# Screening crystals that contain aluminium by minimum direct gap

We calculate the minimum direct gap of 9 crystals that contain aluminium one after the other with PBEsol in Quantum ESPRESSO, until a value lies within 0.100 eV of 0.761 eV. Earlier calculations already provide the mean nearest-neighbour distance for each candidate. These values are:

```
candidate  structure  mean nearest-neighbour distance (Å)
Sc3AlInN5       Imm2                                2.161
SrAl2Te4        I422                                2.752
InAlSb2       Pmn2_1                                2.694
AlAuO3          C2/c                                1.939
AlB2N3          Imm2                                1.614
AlBAs2           R3m                                2.176
YAl2GaN4        Pmmm                                2.107
Al3GaB2N6       P31m                                1.705
Al3GaSb4          Cm                                2.655
```

Among crystals that contain aluminium, a larger mean nearest-neighbour distance has mostly gone with a smaller minimum direct gap in earlier results, and the search uses this as a guide. The search begins with AlB2N3, which gives 3.125 eV. Since the value is above the target, the next candidate has a larger mean nearest-neighbour distance: Al3GaSb4 at 2.655 Å, giving 0.768 eV. The search therefore ends: this is the crystal sought.